# Selecting from crystals that contain sulfur by minimum direct gap

This search identifies, among 11 crystals that contain sulfur, a crystal whose minimum direct gap equals 3.22 eV within 0.09 eV, calculating one candidate at a time (MVS, VASP). The underlying crystal structures were obtained by relaxation with r2SCAN. Known values of mean atomic mass for all candidates are given below.

| candidate | mean atomic mass (u) |
|---|---|
| AlGaAg2S4 (I-42m) | 55.09 |
| AlGaCu2S4 (I-42m) | 44.00 |
| Al2Cu2TeS3 (C2) | 50.60 |
| La4TeSO4 (Cmmm) | 77.93 |
| Be2InCuS4 (I-42m) | 40.58 |
| AlAgS2 (P3m1) | 49.74 |
| MgHg2S3 (Imm2) | 86.94 |
| Mg2SeS (R-3m) | 39.91 |
| LiGaS2 (I-42d) | 35.20 |
| Zn4Te2SeS (P3m1) | 78.47 |
| Hg4Te2SeS (P3m1) | 146.07 |

Among crystals that contain sulfur, a higher mean atomic mass has mostly gone with a smaller minimum direct gap in earlier results, and this guides the search.

The first candidate, Be2InCuS4, gives 2.57 eV. Too low. A lower mean atomic mass is needed, so LiGaS2 (mean atomic mass 35.20 u) is calculated, giving 4.19 eV. This is too high, so a crystal with a higher mean atomic mass follows: Mg2SeS (39.91 u), giving 3.89 eV. The search ends without a match. The results so far and the guiding rule place the wanted mean atomic mass between 39.91 u and 40.58 u, but no untried candidate falls in this interval. The closest result is that of Be2InCuS4, at 2.57 eV.